# A target defect formation energy sought within point defects in crystals that contain tellurium

This entry records the search for a crystal, among 11 point defects in crystals that contain tellurium, with a defect formation energy of -0.93 eV, within 0.20 eV. The defect formation energy is calculated with PBEsol in the unnamed code, one candidate at a time.

The following table lists the maximum shift of a host atom of the candidates, taken from previous calculations.

```
candidate    crystal structure                                                                             defect  max. shift of a host atom (Å)
BeCu2GeTe4                 I-4                                                  Ge interstitial, cell of 41 atoms                           1.95
ZnCd2TeSe2                  Cm                               Se vacancy (next to 1 Cd and 3 Zn), cell of 35 atoms                           1.12
ZnCdHg2Te4                 I-4                                  Zn-on-Hg antisite (site 2 of 2), cell of 32 atoms                           0.15
Ge2TeS                      Cm  Ge vacancy (site 2 of 2), −2% biaxial strain in the (100) plane, cell of 35 atoms                           0.39
Pt2TeSe3                     –                          Te-on-Pt antisite (next to 6 Se), sheet, cell of 24 atoms                           0.39
Zn3CdHg3Te7                R3m                                         Te vacancy (site 2 of 7), cell of 41 atoms                           0.96
MgZnHgTe3                 P3m1                                                Mg-on-Zn antisite, cell of 24 atoms                           0.11
LiIn2CuTe4                 I-4                Li vacancy, +2% biaxial strain in the (001) plane, cell of 31 atoms                           0.20
Ga2FeTe4                 P-42m                                                       Ga vacancy, cell of 27 atoms                           0.66
Re3MoTe4S4                 R3m                                                  Re interstitial, cell of 49 atoms                           1.31
LuTe2                   P4/nmm                                                  Lu interstitial, cell of 25 atoms                           0.74
```

Among point defects in crystals that contain tellurium, earlier results indicate that a larger maximum shift of a host atom mostly goes with a higher defect formation energy. The choice of candidates follows this trend. For the first candidate, the Ga vacancy in Ga2FeTe4, the calculation yields 1.40 eV. That is too high, so the next candidate has a smaller maximum shift of a host atom: the Mg-on-Zn antisite in MgZnHgTe3, at 0.11 Å. It gives -0.92 eV. The result is within the tolerance, and the search ends with this crystal.